In this protocol the share of S replaced by O is varied until the mean nearest-neighbour distance of AlAgS2 (I-42d), calculated with MACE-MPA-0 in MACE 0.3.16, matches 2.141 Å within 0.020 Å. Only the settings 0, 25, 75 and 100 % are admissible in the runs, which means that the search proceeds over these values alone.

At 75 %, the starting point of the search, the result is 1.999 Å. Because the value is too low and the direction of the change is not yet known, a second calculation is carried out at 25 %, giving 2.131 Å. With this value inside the tolerance, the search is complete after two runs.